The question addressed here is at which biaxial strain in the (11-20) plane the density of SiGe3 (R3m) reaches 4.474 g/cm³, within 0.020 g/cm³, and calculations with GPAW at the PBEsol level are used to answer it. It should be kept in mind that the available settings are limited to -2.4, -1.2, 0, +1.2 and +2.4 %.

Starting at +2.4 %, one obtains 4.436 g/cm³. The result so far was too low, and since stretching a crystal usually lowers its density, the next run used 0 %, which gave 4.602 g/cm³.

The values at 0 % and +2.4 % fall on either side of the target, which leads to a calculation at +1.2 % between them, with the result 4.518 g/cm³. Although the neighbouring settings +1.2 % and +2.4 % bracket the target of 4.474 g/cm³, neither result lies within the tolerance, so no setting meets the requirement. Of the two, +2.4 % comes closest with 4.436 g/cm³, and linear interpolation places the target at about +1.8 %.

All of the runs mentioned in this section appear in the table below, listed in the order they were performed.

| strain (%) | density (g/cm³) |
|---|---|
| 2.4 | 4.436 |
| 0 | 4.602 |
| 1.2 | 4.518 |